Wanted is the strain along [001] under uniaxial stress at which the transverse strain of BaSrTi2O6 (P4/mmm) comes to 0.29 %, give or take 0.05 %. The answer comes from calculations with rigid-ion Morse in LAMMPS. Results can be obtained at -1.5, -0.75, +0.75 and +1.5 % only.

The first run is at +1.5 % and gives -0.50 %. So far the value is too low. It is known that a crystal that is stretched in one direction usually shrinks across it. This points to -0.75 % as the next setting. The result is 0.26 %. This lies within the tolerance. The search ends after two runs.